The aim here is to find the share of Nb replaced by Ta at which the lattice parameter a of Nb3Co3SiGe2 (P-62m) reaches 6.282 Å within 0.003 Å, using SevenNet-l3i5 calculations in SevenNet 0.13.0. Runs are available at 0, 33.3, 66.7 and 100 % and at no other settings, which means the setting in question can only be one of these.

At 100 %, the first value obtained is 6.230 Å.

With the first run placed at an extreme setting and its result too low, the remaining choices all lay on one side of it. The search therefore continued with 66.7 %, and the result there was 6.253 Å.

A linear estimate from the last two results places the target near 25 %. The closest setting available is 33.3 %, where the value is 6.266 Å.

The change went the right way but fell short, and a run further along, at 0 %, yields 6.282 Å.

The result is within the tolerance of the target, which concludes the search.

Taken together, the runs described above are summarized below in the order of their execution.

```
share replaced (%),a (Å)
100,6.230
66.7,6.253
33.3,6.266
0,6.282
```